# Which of the crystals that contain cadmium has the wanted formation energy

The search covers 15 crystals that contain cadmium for a formation energy of -0.471 eV/atom, within 0.070 eV/atom. Each candidate is run separately with LDA in CP2K 2026.2. Each candidate's volume per atom, taken from earlier calculations:

```
candidate	structure	volume per atom (Å³)
CdSnTeSe	Pm	26.32
Cd4TeSe3	P3m1	29.02
AlGaCdTe4	I-4	30.91
CdPbSeS	Pmm2	30.25
HgCdTe2	P3m1	33.77
Cd3Ni4Si3	Pm	14.14
Zn3Cd2Se5	R3m	23.99
ZnCdO2	Pmmm	11.78
Y6AlGaCd2S14	P3	19.81
Mg2ZnCdO4	P3m1	12.65
Zn5CdO6	P3m1	12.14
Mg2ZnCdTe4	Pm	31.71
Cd4PbS5	I4/mmm	20.50
CdSiSb2	R3m	29.85
Cs2CdPbF6	R-3m	18.92
```

The choice is guided by earlier results for crystals that contain cadmium: a larger volume per atom has mostly come with a higher formation energy. The search starts with AlGaCdTe4, which gives -0.397 eV/atom. The result is too high. Next comes CdPbSeS, whose volume per atom is smaller (30.25 Å³). It gives -0.383 eV/atom. Moving away from the target, CdPbSeS shows that volume per atom is not the only factor. The search goes on. To come down, the next choice is Cd4TeSe3, whose volume per atom of 29.02 Å³ is smaller. It gives -0.474 eV/atom. With this result the search has found its crystal, after three runs.